Among 14 crystals that contain indium, I looked for one with a shear modulus of 73.17 GPa (within 2.00 GPa), calculating candidates one by one with SevenNet-l3i5 in SevenNet. For each candidate, the mean nearest-neighbour distance from earlier calculations is as follows.

| candidate | mean nearest-neighbour distance (Å) |
|---|---|
| Al10GaInN12 (C2/m) | 2.002 |
| ScInO3 (cubic perovskite) | 2.202 |
| AlIn5Sb2As4 (C222) | 2.647 |
| In2O3 (R-3c) | 2.158 |
| AlIn5Sb2As4 (Pmm2) | 2.648 |
| In2SnO5 (Pnma) | 2.045 |
| LaInAu2O4 (C2/m) | 2.108 |
| LuGa2InO6 (P-3m1) | 2.014 |
| InAs (wurtzite) | 2.674 |
| Al2Ga2InAs5 (Cm) | 2.505 |
| HfZnIn2O6 (P-6m2) | 2.064 |
| YGa2InO6 (Cm) | 1.968 |
| ScAlIn2N4 (Cm) | 2.013 |
| Al2Ga2InP5 (Imm2) | 2.393 |

Among crystals that contain indium, a larger mean nearest-neighbour distance has generally gone together with a lower shear modulus in earlier results. The selection here is guided accordingly.

1. The first candidate is In2O3, with a calculated shear modulus of 57.74 GPa.
2. That is too low, so the next candidate should have a smaller mean nearest-neighbour distance: LuGa2InO6, at 2.014 Å. It gave 73.16 GPa.

With this result, the crystal sought has been found, after two runs.